## Searching crystals that contain tellurium for a chosen effective hole mass

The search covers 12 crystals that contain tellurium. Its aim is an effective hole mass of 0.45 mₑ, within 0.05 mₑ. Each step is one calculation with r2SCAN+D3(BJ) in VASP. Earlier calculations give the band gap of each candidate. The table lists these values.

```json
[
  {"candidate": "Bi3SbTe5S", "structure": "Cm", "band gap (eV)": 0.48},
  {"candidate": "Bi4Te3O3", "structure": "R3m", "band gap (eV)": 0.64},
  {"candidate": "AlInTe2", "structure": "P-6m2", "band gap (eV)": 1.01},
  {"candidate": "WMoTe2Se2", "structure": "Pm", "band gap (eV)": 0.90},
  {"candidate": "GaTe", "structure": "R3m", "band gap (eV)": 0.63},
  {"candidate": "Ga4Te2SeS", "structure": "Cm", "band gap (eV)": 0.89},
  {"candidate": "Li2TeO3", "structure": "Cmm2", "band gap (eV)": 2.80},
  {"candidate": "BiSbTe2Se", "structure": "R3m", "band gap (eV)": 0.35},
  {"candidate": "GaTeCl", "structure": "Pnnm", "band gap (eV)": 2.56},
  {"candidate": "Mo2TeSe3", "structure": "Imm2", "band gap (eV)": 0.86},
  {"candidate": "ZrHf2Te2S4", "structure": "C2/m", "band gap (eV)": 0.61},
  {"candidate": "Bi2Sb4Te3Se6", "structure": "C2/m", "band gap (eV)": 0.60}
]
```

The choice of candidate follows a rule for crystals that contain tellurium. In earlier results, a larger band gap mostly came with a larger effective hole mass. First, GaTe is calculated. It gives 0.24 mₑ. This is below the target. The next candidate should have a larger band gap. The choice is AlInTe2 (1.01 eV), which gives 0.32 mₑ. The result falls short. Next comes GaTeCl, with a larger band gap of 2.56 eV. The calculation gives 0.37 mₑ. A result that is too low calls for a larger band gap. The candidate Li2TeO3 has 2.80 eV. It yields 1.27 mₑ. The search ends without a match. The results so far and the rule that guided the search place the wanted band gap between 2.56 eV and 2.80 eV. No untried candidate has a band gap in that range. The closest result was that of GaTeCl, at 0.37 mₑ.